## A band gap to order: choosing from crystals that contain tellurium

Which of 8 crystals that contain tellurium has a band gap of 3.31 eV, within 0.09 eV? I calculated the band gap with PBE0 in VASP, one candidate at a time. All structures were first relaxed with r2SCAN, and the calculations start from those.

The mean atomic mass is already known for all candidates, as listed here:

| candidate | structure | mean atomic mass (u) |
|---|---|---|
| MgCdTeSe | Pmm2 | 85.82 |
| Cd3Hg3Te4S2 | Pm | 126.13 |
| Y4Sb2Te3 | P-43m | 109.10 |
| Cd3HgPb2Te4Se2 | Cm | 135.05 |
| Cd2HgTe3 | P3m1 | 134.70 |
| Cu2HgSiTe4 | Ama2 | 108.27 |
| Mg2TeSe | P3m1 | 63.80 |
| MgMnTeSe | Pmm2 | 71.45 |

Earlier results for crystals that contain tellurium show that those with a higher mean atomic mass mostly have a smaller band gap, and I used this to guide my choice.

The first candidate is Cd2HgTe3, and its band gap comes out as 1.39 eV.

Since the value is too low, I chose MgCdTeSe, with a mean atomic mass of 85.82 u, which is lower. The result is 2.66 eV.

The value is too low, so the next candidate has a lower mean atomic mass: Mg2TeSe, at 63.80 u, giving 3.28 eV.

That meets the target of 3.31 eV, so this crystal is the one.